**Tuning the maximum atomic spin moment of MnGa (P4/mmm) by pressure**

Goal: find the pressure at which MnGa (P4/mmm) has a maximum atomic spin moment of 2.41 μB, within 0.01 μB. We use AM05 calculations in Elk. The structures used here come from an earlier relaxation with PBE. Values are available at 0, 3, 6 and 9 GPa. Other settings have no entries.

We start at 0 GPa. This gives 2.53 μB. The first result, from an end setting, was too high. Settings on one side are all that is left. We try 6 GPa next. The result is 2.44 μB.

A linear estimate from the last two runs gives about 8.0 GPa. We run at the nearest setting, 9 GPa, and get 2.41 μB. This matches the target of 2.41 μB within the tolerance. The search stops after three runs.